This memo describes a search among 12 crystals of space group R3m for a crystal whose elastic constant C13 is 119.44 GPa, within 4.00 GPa. Each candidate is calculated in turn with PET-OMat-S in UPET.

The table below lists the mean nearest-neighbour distance of every candidate, taken from earlier calculations.

| candidate | mean nearest-neighbour distance (Å) |
|---|---|
| Sc2GaIn2N5 | 2.25 |
| Mg4Zn3CdTe8 | 2.73 |
| V2GaC | 2.19 |
| Hg7Te5Se2 | 2.81 |
| Li3Ti2Ir3B | 2.17 |
| LaCu4Pd | 2.65 |
| TaMoN | 2.16 |
| BaSnS3 | 2.87 |
| KScTeS | 2.87 |
| ZrTiSiN | 2.30 |
| Al2Ga2In3P7 | 2.42 |
| Y4GaN5 | 2.19 |

The selection is guided by a trend seen in earlier results for crystals of space group R3m: a larger mean nearest-neighbour distance mostly comes with a lower elastic constant C13. The first candidate is BaSnS3, and its elastic constant C13 comes out at 40.61 GPa. The result is below the target. We therefore move to a crystal with a smaller mean nearest-neighbour distance, namely Al2Ga2In3P7 (2.42 Å), which gives 35.71 GPa. Contrary to the rule of thumb, Al2Ga2In3P7 moved the result further from the target. This shows that the mean nearest-neighbour distance is not all that matters. We continue. Since the value is too low, the next choice is TaMoN, with a smaller mean nearest-neighbour distance of 2.16 Å. The result is 205.84 GPa. A linear estimate puts the target at a mean nearest-neighbour distance of about 2.29 Å. Of the remaining crystals, ZrTiSiN comes closest with 2.30 Å, and its calculation gives 117.36 GPa. The result lies within the tolerance, which makes this the crystal the search set out to find.